Which of these 10 nitrogen-doped crystals that contain carbon has a maximum gap near the Fermi level of 2.1 eV, within 0.1 eV? We find out by running PBEsol in Quantum ESPRESSO 7.5 on one candidate at a time.

Here is the change in volume per atom for each candidate, taken from earlier calculations.

| candidate | crystal structure | defect | change in volume (%) |
|---|---|---|---|
| Ti2Si3C5 | Cm | N-doped, cell of 30 atoms | -0.8 |
| HfSi4C5 | I-4 | N-doped, cell of 40 atoms | -0.6 |
| NbInC2 | P6_3mc | N-doped, cell of 32 atoms | -0.6 |
| TiC | zinc blende | N-doped, cell of 32 atoms | -0.7 |
| BeSiCO | Pmm2 | N-doped, cell of 32 atoms | -0.7 |
| MgCO3 | R-3c | N-doped, cell of 30 atoms | 0.9 |
| SiC | wurtzite | N-doped, −0.75% biaxial strain in the (0001) plane, cell of 36 atoms | -0.2 |
| C | diamond | N-doped, +0.5% biaxial strain in the (111) plane, cell of 32 atoms | 0.1 |
| Si4SnC5 | Cm | N-doped, cell of 30 atoms | -0.7 |
| NaAlH2CO5 | Imma | N-doped, cell of 40 atoms | 0.7 |

Here the change in volume per atom helps us. For nitrogen-doped crystals that contain carbon, earlier results show that a larger change in volume per atom mostly means a larger maximum gap near the Fermi level, so we pick candidates accordingly. The first candidate is N-doped Si4SnC5, which gives 1.2 eV. Too low. We move to a larger change in volume per atom and take N-doped SiC, whose change in volume per atom is -0.2 %. It gives 2.1 eV. So this is the crystal we are looking for, and we stop after two runs.